# Finding the biaxial strain in the (001) plane that gives Si2GeO6 (C222) the wanted in-plane stress

In this exercise, the biaxial strain in the (001) plane is varied until the in-plane stress of Si2GeO6 (C222) lies within 0.1 GPa of -0.6 GPa. The in-plane stress is calculated with LDA in VASP. You may choose from -1, -0.5, +0.5 and +1 %, and no other settings are possible.

A first calculation at -1 % yields -1.1 GPa. So far the result is too low, and it is known that more stretching needs more tensile stress. The search therefore continues with +0.5 % and obtains 0.6 GPa. A straight line through the last two runs reaches the target at about -0.56 %. The nearest available setting is -0.5 %, which gives -0.6 GPa. That is close enough to -0.6 GPa to lie within the tolerance, so the search stops after three runs.

The table below lists every run described above, in the order in which they were made.

```
strain (%)  in-plane stress (GPa)
-1                           -1.1
0.5                           0.6
-0.5                         -0.6
```